At which biaxial strain in the (001) plane would the volume per atom of TiGeO4 (Cmmm) come to 10.380 Å³, within 0.020 Å³? This was determined by PBE calculations in VASP 6.6.1. The set of settings at which runs could be made was restricted to -1.6, -0.8, 0, +0.8 and +1.6 %.

Starting at 0 %, the calculated value was 10.254 Å³. The current value was too low, and stretching a crystal usually gives it more volume. Accordingly, +0.8 % was chosen as the next setting. Its run gave 10.372 Å³. The tolerance was met at this point, and the search ended.